Which of 9 crystals that contain oxygen has a volume per atom of 19.416 Å³, within 0.500 Å³? We calculate the volume per atom with PBE in CP2K, one candidate at a time.

The mean atomic mass of each candidate, known beforehand, appears below.

| candidate | structure | mean atomic mass (u) |
|---|---|---|
| TiGe2SnO8 | Cmmm | 36.65 |
| ReW2S6O3 | Cmmm | 66.19 |
| KTi2BiO6 | I-42m | 43.98 |
| MgZnCdO3 | Cm | 41.68 |
| Zr2Ge2TeO | P4mm | 78.55 |
| Sr2I2O | Ibam | 89.01 |
| Sc2SO2 | I4/mmm | 30.79 |
| Mg3ZnO4 | Cmmm | 25.29 |
| Sr3Zr2O7 | I4/mmm | 46.44 |

For crystals that contain oxygen, earlier results link a higher mean atomic mass to a larger volume per atom in most cases. The search uses this to pick candidates.

The search begins with Sc2SO2, whose volume per atom is 14.251 Å³. The result stays under the target. The next candidate, KTi2BiO6, has a higher mean atomic mass (43.98 u) and gives 12.138 Å³. Against the rule of thumb, KTi2BiO6 lands further from the target. The mean atomic mass is clearly not the only factor. Since the value is too low, we choose Zr2Ge2TeO, whose mean atomic mass is higher at 78.55 u. Its result is 19.123 Å³. The value falls within the tolerance, which makes this the crystal the search looks for.